The task is to pick out, from 12 crystals that contain indium, one that has a Young's modulus of 226.76 GPa within 8.00 GPa. We calculate the Young's modulus for a single candidate at a time with SevenNet-l3i5+D3(BJ), run in SevenNet 0.13.0.

The table below lists the formation energy of all candidates, taken from calculations done earlier.

```
candidate           formation energy (eV/atom)
InBiPCl (R3m)                            −0.41
AlInS3 (Cm)                              −0.89
In6Te2Se3S (Cm)                          −0.43
NbInGe2O8 (I-4m2)                        −1.86
Sc3AlInN5 (Cm)                           −1.45
In5AsP4 (R3m)                            −0.17
AlGaIn6N8 (Pm)                           −0.23
AlInO3 (Cm)                              −2.21
AlInCu2O4 (C2/m)                         −1.57
AlGa2In3Se4S2 (Cm)                       −0.56
InCdAgSe3 (Cm)                           −0.41
Al2GaInN4 (P-42m)                        −0.87
```

Earlier work on crystals that contain indium shows a trend that helps here, since a higher formation energy tends to come with a lower Young's modulus. Following this trend, we can pick the next candidate more sensibly. For AlGaIn6N8, the first candidate, the result is 148.52 GPa. That falls short of the target, so we move to a lower formation energy and calculate Al2GaInN4 (−0.87 eV/atom). The result is 225.19 GPa. With this result we have found the crystal we were after, and no further calculations are needed. In total, the search for 226.76 GPa took two runs.